Finding the biaxial strain in the (001) plane that gives TaV2 (cubic Laves) a chosen density of states near the Fermi level

The aim is to find the biaxial strain in the (001) plane at which the density of states near the Fermi level of TaV2 (cubic Laves) reaches 1.10 states/eV per atom, within 0.01 states/eV per atom. Calculations with vdW-DF2 in SIESTA 5.4.2 answer this. Structural relaxation preceded these calculations and was done with PBEsol. The search is restricted to -4.5, -3, -1.5 and 0 %, since runs are possible at these settings alone.

The first run, at 0 %, gives 1.23 states/eV per atom.
The first run was made at an extreme setting. Its result was too high. This left only the settings on one side as candidates. The next choice was -1.5 %, which gave 1.18 states/eV per atom.
Drawing a straight line through the last two points places the target near -3.9 %. At -4.5 %, the nearest setting, the result is 1.04 states/eV per atom.
The last two runs suggest, by a linear estimate, a setting of about -3.2 %. The closest available one is -3 %. It gives 1.10 states/eV per atom.
This result lies within the tolerance, so the search ends here.